The task is to find the biaxial strain in the (10-10) plane at which the maximum zone-centre phonon frequency without LO shift of SiGe (P-6m2) reaches 459.3 cm⁻¹, within 2.0 cm⁻¹. Each run is an HSE06 calculation in VASP. Calculations can be performed at -1.5, -0.75, 0, +0.75 and +1.5 % only.

The initial run is made at +0.75 % and gives 466.7 cm⁻¹. Too high, but a single run cannot show which way to move. The second run, at −0.75 %, yields 483.2 cm⁻¹. Drawing a straight line through the last two results puts the target near +1.42 %. The next run uses +1.5 % and gives 458.6 cm⁻¹. The target of 459.3 cm⁻¹ is met within the tolerance after three runs.